This section looks at the lattice parameter a of AlBAsN (R3m). We look for the pressure where it equals 3.2137 Å, within 0.0020 Å. All runs use PBEsol in GPAW 26.7.0. Only the following settings are possible for the runs: 0, 2, 4 and 6 GPa.

We start at 0 GPa. The result is 3.2517 Å. The value so far is too high. We know that pressure usually shortens the lattice parameters. So the next run used 2 GPa. It gave 3.2382 Å. We draw a straight line through the last two results. It meets the target at about 5.6 GPa. So we run at 6 GPa, the closest available setting, and get 3.2131 Å. That is close enough to the target of 3.2137 Å. The search stops here.

The table below lists all runs in the order they were made.

| pressure (GPa) | a (Å) |
|---|---|
| 0 | 3.2517 |
| 2 | 3.2382 |
| 6 | 3.2131 |